## Biaxial strain in its plane as a route to a target ionisation energy in CuCl2 (single layer)

The question here is the biaxial strain in its plane at which CuCl2 (single layer) attains an ionisation energy of 6.609 eV, within 0.004 eV, and it is answered by calculations with PBE in VASP. Runs could be performed at 0, +0.5, +1 and +2 % and at no other settings.

The first run, at 0 %, gives 6.601 eV. With the first run placed at the extreme end of the range and its result too low, the search could only move in one direction. +1 % was therefore tried next, giving 6.644 eV. With the target bracketed by the runs at 0 % and +1 %, the next choice is +0.5 %. It gives 6.622 eV. In the end, none of the available settings is suitable. The target of 6.609 eV sits between the results of 0 % and +0.5 %, neither of which is close enough. The best available is 0 %, at 6.601 eV, while linear interpolation points to about +0.19 %.